### Tuning the density of Lu2O3 (P-3m1) by strain along [0001] under uniaxial stress

We searched for the strain along [0001] under uniaxial stress that brought the density of Lu2O3 (P-3m1) to 10.362 g/cm³, to within 0.007 g/cm³, using PET-MAD-S 1.6 calculations in UPET. Only a fixed set of settings was available for the simulations: -0.8, 0, +0.8 and +1.6 %.

Starting at 0 %, the calculation returned 10.454 g/cm³. With the current value too high, the search drew on a basic fact: stretching a crystal usually lowers its density. Following it, the next run was made at +1.6 % and gave 10.358 g/cm³. This matched 10.362 g/cm³ closely enough, and the search was complete.